# Finding the shear strain between [001] and [100] that gives ZrTiPb2O6 (Pmm2) the minimum direct gap I want

Which shear strain between [001] and [100] brings the minimum direct gap of ZrTiPb2O6 (Pmm2) to 2.57 eV, within 0.01 eV, can be answered with PBE calculations in VASP, and that is what was done here. We can run the calculation at 0, +1.5, +3 and +4.5 % and at no other setting.

The first run, at 0 %, gives 2.38 eV. The first run used the setting at the very end of the range, and its result was too low, so the search continued with the settings on the only side left, beginning with +3 %. It gave 2.51 eV. Following a linear estimate based on the last two runs, the target lies near +4.4 %. The nearest available choice, +4.5 %, gives 2.57 eV. This is close enough to the target of 2.57 eV, and the search ends after three runs.